**Finding the biaxial strain in the (001) plane that gives TiO2 (rutile) a chosen in-plane stress**

Using CP2K with PBE, we search for the biaxial strain in the (001) plane at which the in-plane stress of TiO2 (rutile) equals -5.48 GPa to within 0.50 GPa. Keep in mind that runs are possible at -1.5, -0.75, +0.75 and +1.5 % and at no other settings.

The first run, at +1.5 %, gives 4.68 GPa. The result is too high. Physics helps with the next choice here: more stretching needs more tensile stress. Following this, we move to -0.75 %, which gives -2.56 GPa. A straight line through the last two runs reaches the target at about -1.66 %. The nearest setting available is -1.5 %, which gives -5.29 GPa. That lies close enough to the target of -5.48 GPa, and the search is complete after three runs.